### Biaxial strain in the (001) plane and the volume per atom of PtSn4 (Ccce)

The aim is to find the biaxial strain in the (001) plane at which the volume per atom of PtSn4 (Ccce) reaches 25.28 Å³, within 0.02 Å³. This is determined by calculations with PET-OMat-S in UPET 0.3.1. No settings other than 0, +0.5, +1 and +1.5 % are accessible to calculation.

At 0 %, the first run yields 24.85 Å³. At this stage the result was too low. It is known that stretching a crystal usually gives it more volume. Accordingly, the search moved to +1 %, where the calculated value was 25.15 Å³.

Drawing a straight line through the two latest results gives about +1.43 % for the target. The run is made at +1.5 %, the nearest available setting, and yields 25.29 Å³. This satisfies the tolerance. In total the search comprised three runs.